The aim is a density of 0.73 g/cm³ for Li (bcc), with a tolerance of 0.06 g/cm³. The required share of Li replaced by Mg is located by a series of PBE calculations in SIESTA 5.4.2. The settings considered here are restricted to 0, 12.5, 62.5, 87.5 and 100 %.

An initial run is made at 0 % and results in 0.58 g/cm³. The first calculation used the setting at one end of the range and gave a value below the target. The search was accordingly restricted to the remaining side, where 62.5 % yielded 1.42 g/cm³. From a straight line through the two most recent results, the target is expected at about 11 %. The run is made at 12.5 %, the nearest available setting, and gives 0.76 g/cm³. The result is therefore sufficiently close to the target of 0.73 g/cm³, and no further runs were needed.